### Volume per atom screening across crystals of three elements

Calculations with PBE in VASP 6.6.1, done one candidate at a time, were used to find which of 11 crystals of three elements has a volume per atom of 22.8 Å³, within 0.5 Å³. Known beforehand for each candidate is its mean atomic mass:

| candidate | structure | mean atomic mass (u) |
|---|---|---|
| NbAgCl3 | P6_3/mmc | 61.43 |
| Mg3CdS4 | Pm-3m | 39.20 |
| CoBiC | P4/nmm | 93.31 |
| SrNbB2 | P-6m2 | 50.54 |
| ZnTe3O | Cmmm | 92.84 |
| Ga2GeSe2 | R-3m | 74.00 |
| ScTiTe3 | cubic perovskite | 95.12 |
| Cs2NdSe | P4/nmm | 122.26 |
| Nb2GaP3 | P4/mmm | 58.08 |
| B3C2Br | I4/mmm | 22.73 |
| PtSn2Te3 | R-3m | 135.88 |

The choice is guided by earlier results for crystals of three elements, where a higher mean atomic mass mostly came with a larger volume per atom.

The first run, for ScTiTe3, gives 30.1 Å³.

Too high, so next a crystal with a lower mean atomic mass: Ga2GeSe2 (74.00 u), which gives 22.7 Å³.

That is close enough to 22.8 Å³ to be within the tolerance, so this crystal is the one sought.